Reaching a chosen band gap in Ba2ZrTiO6 (Fm-3m) by adjusting pressure

For Ba2ZrTiO6 (Fm-3m), we search for the pressure that yields a band gap of 2.968 eV, allowing a deviation of 0.008 eV. Each trial is a calculation with r2SCAN in VASP. The calculations, however, can only be carried out at 0, 2.5, 5, 7.5 and 10 GPa, and at no other settings.

Starting at 0 GPa, we obtain 2.814 eV. An extreme setting was used for the first run, and the value it produced is too low. This leaves settings on one side only, and the natural next step is 2.5 GPa. That run gives 2.856 eV.

From the last two points, a straight line hits the target at about 9.2 GPa. Running at 10 GPa, as close as the settings allow, yields 2.967 eV. At 10 GPa we obtain 2.967 eV, close enough to 2.968 eV, so the search is complete after three runs.